This section identifies which of 10 crystals of the CsCl type has a maximum atomic spin moment of 1.852 μB, within 0.060 μB. We calculated candidates one by one with PBE in Quantum ESPRESSO 7.5. Structural relaxation had been done with PBEsol before these calculations. The table below lists the density of states near the Fermi level of each candidate from earlier calculations.

| candidate | DOS within 0.2 eV of the Fermi level (states/eV per atom) |
|---|---|
| MnHg | 0.8 |
| CoRh | 1.4 |
| FeRh | 0.9 |
| FeCo | 0.7 |
| MnRh | 0.7 |
| MnZn | 0.5 |
| FeNi | 1.5 |
| CoRu | 1.7 |
| CoPt | 1.6 |
| MnAl | 1.0 |

Earlier results for crystals of the CsCl type show that those with a higher density of states near the Fermi level mostly have a smaller maximum atomic spin moment. We used this to guide the choice. For FeCo, the first candidate, the maximum atomic spin moment is 2.770 μB. The result exceeds the target. MnAl, with its higher density of states near the Fermi level of 1.0 states/eV per atom, gives 1.847 μB. The result is within the tolerance, so the search ends with this crystal after two runs.